Among 12 crystals that contain aluminium, a crystal with a minimum direct gap of 1.153 eV within 0.100 eV is sought. The minimum direct gap is calculated for one candidate at a time, with RPBE in GPAW. The calculations were performed on structures relaxed in advance with r2SCAN. Values of mean atomic mass, already known, are tabulated for the candidates below.

```
candidate,mean atomic mass (u)
AlGaIn4As6 (Cm),83.8
HfAl2PbO6 (R32),53.6
LuAlO3 (P6_3/mmc),50.0
BaSr3Nb2Al2O12 (I4mm),41.6
AlIn5P6 (Cm),65.6
AlAgO2 (Pna2_1),41.7
YAlO3 (Cm),32.8
Al2O3 (R-3c),20.4
AlGaO3 (Cm),28.9
AlGaIn2S6 (P-6m2),51.9
LuAlO3 (Cm),50.0
AlGa2As2P (Pm),57.9
```

Earlier results for crystals that contain aluminium show that those with a higher mean atomic mass mostly have a smaller minimum direct gap. For crystals that contain aluminium, this is used to guide the choice.

The search starts with AlGa2As2P, which gives 1.349 eV. As the last value lies above the target, AlIn5P6, with a higher mean atomic mass of 65.6 u, follows. It yields 1.075 eV. This result is close enough to 1.153 eV, and the crystal is taken as the one sought. In total, two runs were made.